The aim here is to find the isotropic strain for which Ta (bcc) has a shortest interatomic distance of 2.94 Å, to within 0.01 Å. Calculations were carried out with the unnamed plane-wave code at the PBEsol level. Runs are available at 0, +2.04, +2.91 and +3.24 % and at no other settings.

The initial setting of 0 % results in 2.84 Å. The current value is too low. As stretching the lattice lengthens the bonds, the appropriate next setting is +2.04 %, and this yields 2.90 Å. From the last two runs, a linear estimate puts the target at approximately +3.40 %. At +3.24 %, the closest available setting, the value is 2.94 Å. With the target of 2.94 Å now matched within the tolerance, the search ends after three runs.